The question is which of 12 crystals that contain barium has an effective hole mass of 1.273 mₑ, within 0.060 mₑ. We calculate the effective hole mass with PBE in VASP, one candidate at a time.

Earlier calculations give us the band gap for each candidate. They are collected here:

| candidate | structure | band gap (eV) |
|---|---|---|
| Ba3Mg2ZnB3O9F3 | R3 | 3.948 |
| Ba3Nb2PbO9 | P6_3/mmc | 2.820 |
| BaAl2SnO6 | Imm2 | 0.984 |
| Ba3AlAs3 | Cmce | 0.709 |
| BaSrMnSnO6 | P3m1 | 1.571 |
| BaSc2Si2 | P4mm | 0.597 |
| Ba4Se3O | Pm-3m | 1.385 |
| BaZrAl2O6 | I-42m | 3.006 |
| Ba4SeO3 | Pm-3m | 1.908 |
| Ba2SrTi3O9 | P3m1 | 2.416 |
| Ba4Cu2Se3O3 | Cm | 0.335 |
| BaCaTi2O6 | Amm2 | 2.257 |

Earlier results for crystals that contain barium show that those with a larger band gap mostly have a larger effective hole mass. That gives us a way to choose the next candidate.

The first candidate is Ba3AlAs3, which gives 0.842 mₑ. Too low. We go to a larger band gap and take Ba4Se3O, whose band gap is 1.385 eV. That gives 1.269 mₑ. That meets the target of 1.273 mₑ within the tolerance, so this crystal is the answer. The search took two runs.